### Selecting from crystals of space group I-4 that contain nitrogen by Young's modulus

One at a time, 11 crystals of space group I-4 that contain nitrogen are calculated with PBEsol in the unnamed plane-wave code until one has a Young's modulus of 237 GPa, within 5 GPa.

Earlier calculations give the volume per atom of each candidate:

\begin{tabular}{lr}
\hline
candidate & volume per atom (Å³) \\
\hline
Cd2SiGeN4 & 12.32 \\
Al4GaN5 & 10.66 \\
Si5GeN8 & 9.87 \\
Ca2SiGeN4 & 12.43 \\
MgGa2GeN4 & 11.54 \\
Mg2SiGeN4 & 11.18 \\
Ba2SiGeN4 & 14.84 \\
Mg2SiSnN4 & 12.21 \\
SiGe5N8 & 11.00 \\
Ge5SnN8 & 11.88 \\
Sr2SiGeN4 & 13.56 \\
\hline
\end{tabular}

In earlier results for crystals of space group I-4 that contain nitrogen, volume per atom and Young's modulus mostly move in opposite directions, a larger volume per atom coming with lower values of Young's modulus. The next candidate is chosen accordingly.

For Sr2SiGeN4, the first candidate, the Young's modulus is 168 GPa. Too low. Moving to a smaller volume per atom, the next candidate is Ge5SnN8 (11.88 Å³), which yields 214 GPa. Linear estimate from the last two results: a volume per atom of about 11.04 Å³. Next is SiGe5N8, nearest at 11.00 Å³, giving 272 GPa. Through the last two results, a straight line meets the target near a volume per atom of 11.53 Å³. MgGa2GeN4, with 11.54 Å³, is closest of those left and gives 238 GPa. This crystal is the one looked for, found after four runs.